The density of Si3N4 (I-43d) should reach 5.5 g/cm³, within 0.1 g/cm³. The share of Si replaced by Ge needed for this is found from MACE-MPA-0 calculations in MACE 0.3.16. Calculations are available only at the following settings: 0, 16.7, 66.7, 83.3 and 100 %.

The run at 83.3 % comes first and gives 5.2 g/cm³. This is too low, and one run does not show which way to go. A second run at 16.7 % gives 3.8 g/cm³. By a linear estimate, the target lies at about 98 %. The next run uses the nearest available setting, 100 %, and gives 5.5 g/cm³. The value falls inside the tolerance around the target, 5.5 g/cm³, and the search ends.